# Searching crystals that contain oxygen for a chosen volume per atom

We search among 14 crystals that contain oxygen for one with a volume per atom of 9.864 Å³ within 0.200 Å³, computing one candidate after the other with rigid-ion Morse in LAMMPS. Each candidate comes with a known mean atomic mass, listed below.

| candidate | mean atomic mass (u) |
|---|---|
| CaZnSn2O6 (R3) | 44 |
| SiGe3O8 (Cmmm) | 31 |
| BaZr2O5 (C2/m) | 50 |
| Sr3Zr2TiO9 (Cmmm) | 42 |
| Sr3Ti2SnO9 (P4/mmm) | 41 |
| Si2GeSnO8 (Pmmm) | 31 |
| SrSnO3 (Cmcm) | 51 |
| MgZnGeO4 (I2_12_12_1) | 32 |
| Ca2Zn3O5 (R3m) | 36 |
| ZrSiSn2O8 (Cm) | 40 |
| TiSi2SnO8 (Imm2) | 29 |
| ZnSnO3 (R32) | 46 |
| Ca4ZnO5 (R-3m) | 31 |
| Li8ZrO6 (R-3) | 16 |

Earlier results on crystals that contain oxygen guide the search. In that group, crystals whose mean atomic mass is higher mostly have a larger volume per atom.

First we compute BaZr2O5 and find a volume per atom of 15.348 Å³. We need a lower mean atomic mass and take ZrSiSn2O8, with 40 u. It returns 27.562 Å³. Contrary to the rule, ZrSiSn2O8 lands further from the target, so other factors besides the mean atomic mass matter. We continue. We need a lower mean atomic mass and take Li8ZrO6, with 16 u. It returns 9.142 Å³. We need a higher mean atomic mass and take TiSi2SnO8, with 29 u. It returns 9.812 Å³. This meets the target 9.864 Å³, so this crystal is the one we look for. The search ends after four runs.